**Setting the biaxial strain in the (001) plane to match a wanted density for ErNiSb (half-Heusler)**

Goal of this workflow: a density of 9.531 g/cm³ (within 0.020 g/cm³) for ErNiSb (half-Heusler), reached by adjusting the biaxial strain in the (001) plane. Each run is a PBEsol calculation in VASP. Only the following settings are available for runs: -2.25, -1.5, -0.75 and 0 %.

Our first setting is -1.5 %, which gives 9.642 g/cm³. We know that stretching a crystal usually lowers its density. With the current value too high, the workflow steps to 0 % and obtains 9.428 g/cm³.

Drawing a straight line through the last two points puts the target near -0.72 %. We run at -0.75 %, the closest setting we can use, and get 9.534 g/cm³. The result falls within the tolerance, which completes the search.